## A target band gap among crystals that contain selenium

This search covers 12 crystals that contain selenium. The target is a band gap of 1.422 eV, within 0.100 eV. HSE06 calculations in VASP 6.6.1 are run for one candidate at a time. All calculations start from structures that r2SCAN had already relaxed.

Each candidate's mean atomic mass is already known. The table below shows these values.

| candidate | structure | mean atomic mass (u) |
|---|---|---|
| BeSe | zinc blende | 44 |
| TlSe | P6_3/mmc | 142 |
| Sc4Cu4Se7S | Imm2 | 64 |
| Mg3SeS2 | Cmcm | 36 |
| In4Cu2AsPSe4 | C222 | 84 |
| Cd5TeSe3S | Pm | 96 |
| GaCuSiSe4 | Aem2 | 68 |
| Pt4SeS3 | Pm-3m | 119 |
| Cd5Te4Se | I4/mmm | 115 |
| Pb6Te2SeS3 | C2/m | 139 |
| SnBi2Se4 | I-4m2 | 122 |
| Cd3SeS2 | P-3m1 | 80 |

Within crystals that contain selenium, the mean atomic masses and band gaps from earlier results mostly move in opposite directions. A higher mean atomic mass thus points to a smaller band gap. This guides which candidate is tried next.

1. Candidate one is Pb6Te2SeS3. Its calculated band gap is 0.977 eV.
2. Too low, so we move to a lower mean atomic mass. The candidate is SnBi2Se4, at 122 u. The calculation yields 0.000 eV.
3. The result for SnBi2Se4 moved away from the target, against the rule of thumb. So mean atomic mass is not all that counts. As the value fell short of the target, the next candidate was In4Cu2AsPSe4, whose mean atomic mass was lower at 84 u. The result was 0.643 eV.
4. From a linear estimate through the last two points, the target lies at a mean atomic mass of about 38 u. Mg3SeS2, at 36 u, comes closest and returns 4.042 eV.
5. The target is estimated at a mean atomic mass of about 73 u by a straight line through the last two points, and GaCuSiSe4, with 68 u, is the closest remaining choice. It gives 1.420 eV.

This crystal fulfils the target of 1.422 eV. The search is complete.